## Search for the biaxial strain in the (11-20) plane at which Zr3Hf3Al6C10 (P3m1) reaches a set mean nearest-neighbour distance

I want to find the biaxial strain in the (11-20) plane at which Zr3Hf3Al6C10 (P3m1) has a mean nearest-neighbour distance of 2.168 Å, within 0.001 Å. For this, I run PBE calculations in VASP. I can run the calculations only at the following settings: 0, +1.5, +3 and +4.5 %.

My first calculation is at 0 %, with a result of 2.144 Å. The last run left the value too low. Given that stretching a crystal usually moves its atoms apart, the next setting should be +1.5 %. With it I get 2.155 Å. Drawing a straight line through the last two runs puts the target at roughly +3.3 %. I take +3 %, the nearest available, and get 2.161 Å. I estimate the target at about +4.7 % with a straight line through the previous two runs. Running at +4.5 %, the nearest setting, I obtain 2.167 Å. This is within the tolerance, so I stop here.